We look for the pressure that brings the volume per atom of Zn5Sn (R32) to 17.2 Å³ (tolerance 0.2 Å³), calculating with PBE in VASP 6.6.1. The choice is limited to 0, 5, 10 and 15 GPa. Settings in between can't be run.

We start at 0 GPa and get 18.7 Å³. So far the result is too high. We know that pressure lowers the volume per atom. That points to 5 GPa, which gives 17.2 Å³. That is within the tolerance, so the search stops here.